**Picking one of the crystals of space group P4/mmm by its Debye temperature**

Using SevenNet-l3i5 in SevenNet, we calculate the Debye temperature of 9 crystals of space group P4/mmm, one at a time, until we find one at 498 K within 20 K.

The table below lists the mean atomic mass of each candidate, which is already known.

```
candidate   mean atomic mass (u)
Sr3Nb2SnO9                 47.42
NaYSi2O6                   26.41
LaTi2BiO6                  53.96
Ho2ZnPd                   125.42
TiTaRu2                   107.74
AuPt                      196.03
NaYSn2O6                   44.53
NaYGe2O6                   35.31
La3Al2RuO9                 47.72
```

We can use what earlier results tell us about crystals of space group P4/mmm. In these, the ones with a higher mean atomic mass mostly have a lower Debye temperature, and this steers the search.

The search opens with TiTaRu2, whose calculated Debye temperature is 274 K.

We are too low, which points to a crystal with a lower mean atomic mass. With 47.72 u, La3Al2RuO9 fits, and it gives 461 K.

From a straight line through the previous two results, the target should sit at a mean atomic mass near 35.84 u. The best match left is NaYGe2O6, whose mean atomic mass is 35.31 u, and it gives 646 K.

A straight line through the last two results puts the target at a mean atomic mass of about 45.24 u. Of the candidates left, NaYSn2O6 comes nearest (44.53 u), and it gives 518 K.

This is the crystal that meets the target, found after four runs.